## Searching crystals of space group Pm-3m that contain silicon for a target Grüneisen parameter

Which of 12 crystals of space group Pm-3m that contain silicon has a Grüneisen parameter of 1.767, within 0.020? This is found by calculations with PBEsol in VASP 6.6.1, one candidate at a time.

Values of formation energy from earlier calculations are available for all candidates. They are shown here.

| candidate | formation energy (eV/atom) |
|---|---|
| Ni3IrSi8 | -0.4990 |
| Ni3PtSi8 | -0.4458 |
| CoNi3Si8 | -0.5173 |
| Mg8Si3Pb | -0.1224 |
| Co3NiSi8 | -0.5758 |
| Mg8Si3Sn | -0.1589 |
| NiPt3Si8 | -0.4751 |
| Mg8SiPb3 | -0.0904 |
| NiIr3Si8 | -0.5590 |
| Mg8Si3Ge | -0.1901 |
| Mg8SiSn3 | -0.1893 |
| Mg8SiGe3 | -0.2539 |

Among crystals of space group Pm-3m that contain silicon, a higher formation energy has mostly been found together with a smaller Grüneisen parameter. The choice of candidates is guided by this.

A first calculation is made for Mg8SiPb3. It gives 1.477. The result is too low. A lower formation energy is therefore sought. Ni3PtSi8 is chosen (-0.4458 eV/atom), and it gives 1.751. The crystal sought has therefore been found.